### Which share of Se replaced by S gives ZrSnSe4 (single layer) the wanted formation energy

I want the share of Se replaced by S at which ZrSnSe4 (single layer) has a formation energy of -0.902 eV/atom, to within 0.010 eV/atom. To find it, I run LDA calculations in Quantum ESPRESSO. Runs are only possible at 0, 25, 50, 75 and 100 %.

My first calculation is at 0 %, and the result is -0.717 eV/atom. Starting from the extreme setting gave a value that is too high, so I move inward to 25 %. The result is -0.779 eV/atom. The straight line through the last two runs crosses the target at about 75 %. I therefore calculate at 75 %, the nearest setting, which yields -0.909 eV/atom. This satisfies the tolerance, so no further run is needed.

Here is the full list of runs, kept in the order I ran them.

```
share replaced (%)  formation energy (eV/atom)
0                                       -0.717
25                                      -0.779
75                                      -0.909
```